Which of 16 films that contain germanium has an ionisation energy of 6.942 eV, within 0.090 eV? Candidates were calculated one at a time with r2SCAN in the unnamed plane-wave code. These calculations used structures relaxed previously with PBE.

The candidates, with their band gap from earlier calculations, were as follows.

| candidate | crystal structure | film | band gap (eV) |
|---|---|---|---|
| GeSn2Te2Se(11-20) | P3m1 | 8.7 Å | 0.897 |
| Ge2Sn2C(010) | Cm | 3.9 Å | 0.696 |
| Si4Ge2SnC3(11-20) | R3m | 3.5 Å | 0.746 |
| TiGe(0001) | P6_3/mmc | 7.6 Å | 0.352 |
| MgZn3CdGeO6(10-10) | – | 10 Å, Ge at the surface | 1.631 |
| GeO2(110) | rutile | 15.9 Å | 1.723 |
| Cu2GeSe3(100) | Imm2 | 4.0 Å | 0.759 |
| MgGeO3(001) | C2/m | 5.7 Å | 2.256 |
| AuGe2SbTe5(11-20) | P3m1 | 8.6 Å | 0.462 |
| K2Au2GeSe4(010) | Fddd | 7.0 Å | 2.153 |
| SiGe2Pb(010) | Cm | 4.2 Å | 0.485 |
| Ag4GeCS6(010) | Cm | 17.7 Å | 0.989 |
| Ge2BiSbTe5(010) | Cm | 6.2 Å | 0.941 |
| Ge2Sn(11-20) | P-3m1 | 8.6 Å, H-capped | 0.830 |
| Sc2GeTe3Se(100) | Imm2 | 11.6 Å | 0.761 |
| K6Au6Ge3Te4Se8(010) | – | 10 Å, Te at the surface | 1.557 |

For films that contain germanium, a larger band gap had mostly gone with a higher ionisation energy in earlier results, and this was used to decide which candidate to try.

Sc2GeTe3Se(100) came first and gave an ionisation energy of 4.910 eV. The result was too low. Next came K2Au2GeSe4(010), with a larger band gap of 2.153 eV, which gave 5.349 eV. The value was below the target. A larger band gap was needed, and MgGeO3(001), at 2.256 eV, gave 6.917 eV. This was the crystal that was sought, and the search stopped after three runs.